### Looking through crystals of space group P3m1 for the right formation energy

To find which of 10 crystals of space group P3m1 has a formation energy within 0.100 eV/atom of -3.523 eV/atom, I calculated the candidates in turn with SevenNet-0+D3(BJ), using SevenNet.

The table below gives the mean atomic mass of each candidate, known before the search.

| candidate | mean atomic mass (u) |
|---|---|
| Zn4TeSeS2 | 66.5 |
| MgZnCdTe3 | 97.5 |
| LaNdO3 | 66.2 |
| WMoSe2S2 | 83.6 |
| CaInAs | 76.6 |
| BaInAs | 109.0 |
| Mg4TeSe3 | 57.7 |
| LaYO3 | 55.2 |
| Ga3InSe4 | 80.0 |
| SrInAs | 92.5 |

Among crystals of space group P3m1, a higher mean atomic mass has mostly gone with a higher formation energy in earlier results. I let that steer which candidate to try. The first candidate was Ga3InSe4. Its formation energy is -0.544 eV/atom. Too high. Next I took Mg4TeSe3, whose mean atomic mass is lower (57.7 u), and got -1.116 eV/atom. The result exceeded the target, and a candidate with a lower mean atomic mass was chosen, LaYO3 at 55.2 u. This gave -3.563 eV/atom. That makes this the crystal I was after, matching -3.523 eV/atom closely enough.